For Cu3SbSe4 (R3m), we search for the pressure at which the lattice parameter a equals 3.9104 Å within 0.0050 Å. All runs use PBE in VASP. Only 0, 1.5, 3 and 4.5 GPa are available as settings for the runs.

The first run, at 0 GPa, gives 3.9827 Å. We know that pressure usually shortens the lattice parameters. With the current value too high, this points to 1.5 GPa, which yields 3.9442 Å. The linear estimate from the last two runs points to about 2.8 GPa. We run at 3 GPa, the closest available setting, and obtain 3.9098 Å. With this run the target 3.9104 Å is met within the tolerance. The search is complete after three runs.

All runs from the steps above appear below, in the order of calculation.

```
pressure (GPa)   a (Å)
0               3.9827
1.5             3.9442
3               3.9098
```